This entry records a search over strain along [001] under uniaxial stress for Ta3NbC4 (Cmmm). The target is a transverse strain of -0.8 %, within 0.1 %, and each run is a PET-OMat-S calculation in UPET 0.3.1. The available runs cover -3, -1.5, +1.5 and +3 % and nothing in between.

The run at +1.5 % comes out at -0.4 %. With the value too high, I used what is known from physics: a crystal that is stretched in one direction usually shrinks across it. That pointed me to +3 %, and the run gave -0.8 %. This result meets the target within the tolerance, and two runs were enough.